We look for a band gap of 1.375 eV, within 0.040 eV, among 11 crystals of four elements. Each candidate is calculated separately. The method is HSE06, the program VASP. The crystal structures were relaxed beforehand with r2SCAN+D3(BJ). Each candidate's mean atomic mass is known in advance. It is listed below.

| candidate | structure | mean atomic mass (u) |
|---|---|---|
| ZrSn3Se3S5 | P1 | 70.38 |
| Hf4TiSnS12 | P-1 | 70.29 |
| Ga2Tl2TeSe3 | P3m1 | 114.09 |
| ZrPtSe2S2 | P3m1 | 84.73 |
| WMoSeS3 | P3m1 | 75.82 |
| Ga4TeSeS2 | P3m1 | 68.70 |
| Sc2CdSnO6 | P-3m1 | 41.70 |
| ScSbTe2Se | P2_1/m | 100.18 |
| ScH4NF4 | I4/mcm | 13.90 |
| Sb4Te3Se2S | Cm | 105.98 |
| ZrHf2TiS8 | P2/m | 62.71 |

Earlier results hold a useful hint for crystals of four elements. Those with a higher mean atomic mass tend to have a smaller band gap. So the mean atomic mass guides the search.

The search begins with Ga2Tl2TeSe3, which gives 0.000 eV.

This lies below the target. So we move to a lower mean atomic mass. ScSbTe2Se has 100.18 u and gives 1.356 eV.

It is within the tolerance, so the search ends with this crystal.